**Setting the share of Si replaced by Se to obtain a target distance to the site's neighbours for SiO2 (rutile)**

Our question concerns SiO2 (rutile): what share of Si replaced by Se brings its distance to the site's neighbours to 1.9644 Å, give or take 0.0050 Å? To find out, we run HSE06 calculations in the unnamed code. For this task, the runs have been set up at 0, 6.25, 12.5 and 25 % and at no other settings.

We begin with a run at 6.25 %, which gives 1.9466 Å.

That is below the target, but one point is not enough to know in which direction to move. A second run at 25 % gives 1.9640 Å.

That is close enough to the target of 1.9644 Å, and the search stops after two runs.